Our question is which of 12 crystals that contain lithium has an effective electron mass of 0.44 mₑ, allowing a tolerance of 0.01 mₑ. We calculate the effective electron mass with PBE in GPAW, one candidate after another. The table below lists the band gap of all candidates, taken from calculations done earlier.

```
candidate,structure,band gap (eV)
LiAg3Cl4,C2/m,1.47
Na3Li3Sb2,P3m1,0.93
Na2Li2SeS,R3m,2.64
LiPSe2,Cm,0.30
Li2Zn2AsP,R3m,0.92
Li2CdSnS4,Pmn2_1,1.92
Li4BrCl3,Pm-3m,5.86
NaLi2Bi3S6,C2/m,1.41
Li3LaAsP,P3m1,0.56
Na3Li3As2,P3m1,0.67
LiAgCl2,P4/mmm,1.33
Li3LaSeC,P3m1,1.64
```

Earlier work on crystals that contain lithium shows a trend that helps here, since a larger band gap tends to come with a larger effective electron mass. Following this trend, we can pick the next candidate more sensibly.

Our first choice is LiAg3Cl4. Its effective electron mass turns out to be 0.31 mₑ. This is too low, so we next try a crystal with a larger band gap: Na2Li2SeS, whose band gap is 2.64 eV. It gives 0.30 mₑ. For Na2Li2SeS the rule of thumb fails, since the value moved away from the target. We keep in mind that the band gap is not all that counts and continue. To bring the value up toward the target, we pick a crystal with a larger band gap, namely Li4BrCl3 with 5.86 eV. It yields 0.44 mₑ. Since this result falls within the tolerance, we have found the crystal that matches 0.44 mₑ, after three runs.